The question was which of 10 crystals that contain zinc would reach an effective hole mass of 0.391 mₑ, to within 0.030 mₑ. To answer it, the effective hole mass was calculated for one candidate after another with r2SCAN+rVV10, using VASP. The crystal structures used here had been relaxed beforehand with r2SCAN. Earlier calculations had given the minimum direct gap for each candidate, as shown in the following table.

```
candidate          minimum direct gap (eV)
CdZnS2 (Ima2)                          1.8
ZnCd2HgTe4 (P3m1)                      0.6
ZnSiO3 (Imm2)                          3.2
ZnCd2HgSe4 (P3m1)                      0.5
Mg3Zn3Cd2O8 (Cm)                       1.0
ZnCdHgTe3 (Cm)                         0.6
ZnCdSeS (P3m1)                         1.2
ZnCd2HgS4 (P3m1)                       1.0
ZnCd5SeS5 (P2)                         1.5
ZnHgSnTe3 (Cm)                         1.2
```

Earlier results for crystals that contain zinc showed that those with a larger minimum direct gap mostly had a larger effective hole mass, and this was used to guide the choice of candidates. First, ZnCd2HgS4 was calculated, giving an effective hole mass of 0.337 mₑ. To bring the value up, a candidate with a larger minimum direct gap was needed. The choice was ZnCdSeS, at 1.2 eV, and its result was 0.384 mₑ. This matched the target of 0.391 mₑ, and the search was stopped.